Calculations with PET-OMat-S in UPET are used to determine the biaxial strain in its plane at which NbWS4 (single layer) reaches a film height of 3.118 Å, allowing a deviation of 0.007 Å. Calculations are available only at -1.5, 0, +1.5 and +3 %, so the answer can be given only in terms of these settings.

The first setting tried is 0 %, which gives 3.170 Å. The value lies above the target, but one run alone cannot show which way to go, and a second run at -1.5 % therefore follows. It gives 3.207 Å. From a straight line through the last two results, the target should be reached at about +2.1 %, and the run at the nearest available setting, +1.5 %, yields 3.134 Å. Since the step moved towards the target but did not reach it, the next run goes further in the same direction, to +3 %, and returns 3.100 Å. The search ends without a setting that meets the tolerance. The target of 3.118 Å lies between the results at the neighbouring settings +1.5 % and +3 %, yet neither comes close enough, the nearer being +1.5 % with 3.134 Å. A straight line between the two results would reach the target at about +2.2 %.